Here there are 13 crystals of space group Cm, and the goal is the one whose formation energy comes to −2.46 eV/atom, within 0.09 eV/atom. Each candidate is calculated separately with PBEsol, using VASP. The table below gives the mean atomic mass, which we already have for each candidate.

| candidate | mean atomic mass (u) |
|---|---|
| Sc2AlIn2N5 | 41.66 |
| Ag10P2S8ICl3 | 67.93 |
| Zn4Cd3SnO8 | 52.84 |
| Al3Ga2InSb6 | 88.81 |
| Cd3HgTe2SeS | 113.01 |
| Zn4TeSe2S | 72.39 |
| Al2B3As5 | 46.10 |
| Ga3In3As5P | 79.93 |
| Hf2SnPb3O9 | 82.75 |
| ZrSi2GeO8 | 29.00 |
| Ga2SiGeO7 | 32.01 |
| MgVPO6 | 22.47 |
| Al2GaBN4 | 23.82 |

Among earlier results for crystals of space group Cm, those with a higher mean atomic mass mostly have a higher formation energy, so that is what guides the choice here.

1. We start with Sc2AlIn2N5, and its formation energy comes out as −0.96 eV/atom.
2. The result is too high, so a crystal with a lower mean atomic mass comes next: Al2GaBN4, with a mean atomic mass of 23.82 u. It gives −1.02 eV/atom.
3. We're above the target, so we pick MgVPO6, whose mean atomic mass of 22.47 u is lower. That gives −2.41 eV/atom.

With that result, close to −2.46 eV/atom, this crystal is the one the search was looking for.